The aim is a crystal with a density of states near the Fermi level of 0.567 states/eV per atom, within 0.010 states/eV per atom, chosen from 12 crystals of space group P-6m2 that contain nitrogen. Candidates are calculated one by one with LDA in Quantum ESPRESSO 7.5.

I start from the volume per atom of the candidates, which is known from earlier calculations:

| candidate | volume per atom (Å³) |
|---|---|
| W2MoN3 | 9.89 |
| VMo2N3 | 9.23 |
| HfVN2 | 9.66 |
| Nb4VN5 | 10.05 |
| TiMoN2 | 9.32 |
| HfMoN2 | 10.34 |
| ZrTiN2 | 10.34 |
| VCr2N3 | 7.82 |
| ZnSiN2 | 11.09 |
| TaW2N3 | 10.09 |
| ZrHfN2 | 11.35 |
| VW2N3 | 9.38 |

For crystals of space group P-6m2 that contain nitrogen, I know from earlier results that the density of states near the Fermi level mostly falls as the volume per atom rises. Where I need a lower density of states near the Fermi level, I pick a candidate whose volume per atom is larger. Starting with VW2N3, I get 0.461 states/eV per atom. Too low, then. I move to TiMoN2, whose volume per atom is smaller at 9.32 Å³, and get 0.569 states/eV per atom. That meets the target 0.567 states/eV per atom within the tolerance, so the search ends with this crystal.